Tuning the mean nearest-neighbour distance of GaN (zinc blende) through the strain along [110] under uniaxial stress

To find the strain along [110] under uniaxial stress at which GaN (zinc blende) attains a mean nearest-neighbour distance of 1.951 Å, within 0.001 Å, we performed a series of MACE-MPA-0 calculations with MACE. Since runs are possible only at -2.4, -1.6, -0.8 and 0 %, the answer is restricted to these values.

An initial calculation at 0 % yields 1.965 Å.

It is known that stretching a crystal usually moves its atoms apart. As the current result was too high, this pointed to -0.8 % as the next setting, and the run there gave 1.960 Å.

A straight line through the last two results reaches the target at about -2.24 %. The nearest available setting is -2.4 %, which gives 1.951 Å.

The run at -2.4 % meets the target with a value of 1.951 Å, concluding the search after three runs.

All calculations referred to in the preceding paragraphs are gathered in the table below, listed chronologically.

```
strain (%)  mean nearest-neighbour distance (Å)
0                                         1.965
-0.8                                      1.960
-2.4                                      1.951
```